### Finding the biaxial strain in the (001) plane that gives Pb3SeS2 (I4/mmm) a chosen band gap

We want the biaxial strain in the (001) plane that brings the band gap of Pb3SeS2 (I4/mmm) to 0.58 eV, to within 0.01 eV. Calculations with PBE in GPAW are used to find it. Calculations are available only at the following settings: 0, +0.8, +1.6 and +2.4 %.

The search begins with a run at 0 %, which gives 0.48 eV. With the first result too low and the first setting already at the edge of the range, there is only one direction left to search. Running +0.8 % next gives 0.52 eV.

The result moved toward the target without reaching it, so the next run goes further, to +1.6 %, and gives 0.56 eV. We moved in the right direction but are not there yet. Going further, to +2.4 %, gives 0.59 eV. This meets the target within the tolerance, and the search is complete after four runs.